A search by band gap among crystals that contain selenium

Target: a band gap of 0.327 eV, within 0.060 eV. Candidates: 8 crystals that contain selenium. Method: mBJ in VASP, one calculation at a time. A relaxation with r2SCAN preceded these calculations.

Candidates and their known mean atomic mass:

| candidate | structure | mean atomic mass (u) |
|---|---|---|
| ZrZnCu2Se3S | P1 | 69 |
| Al3GaSe6 | Cm | 62 |
| Cu2B2SeS3 | C2 | 40 |
| GaInHgSe4 | I-4 | 100 |
| Zn6SeS5 | P3m1 | 53 |
| In2TeSe | Fmmm | 109 |
| Cd3Hg3SeS5 | P3m1 | 98 |
| LaTa2AlSe8 | C2 | 97 |

Earlier results for crystals that contain selenium show a trend. Those with a higher mean atomic mass mostly have a smaller band gap. This guides the choice.

First candidate: ZrZnCu2Se3S, giving 1.119 eV. Since the result is too high, the next candidate has a higher mean atomic mass. This is LaTa2AlSe8, with 97 u. Its result: 0.663 eV. The result is above the target. So the next pick is In2TeSe, with a higher mean atomic mass of 109 u. It gives 0.335 eV. That is close enough to 0.327 eV. This crystal is the answer.